The question addressed was at what biaxial strain in the (0001) plane the density of ZrHfMo4N6 (P312) would be 9.47 g/cm³, with a tolerance of 0.01 g/cm³. It was answered by a series of r2SCAN calculations in the unnamed plane-wave code. The calculations were restricted to -1, -0.5, 0, +0.5 and +1 %, and no other settings were available.

The initial setting was 0 %, for which 9.61 g/cm³ was obtained.
The current value was too high, and because stretching a crystal usually lowers its density, the search turned to the side this implied. At +0.5 % the result was 9.54 g/cm³.
From a linear estimate based on the last two runs, the target was expected at about +1.00 %. The next run, at +1 %, gave 9.47 g/cm³.
The value was within the tolerance, so the search concluded after three runs.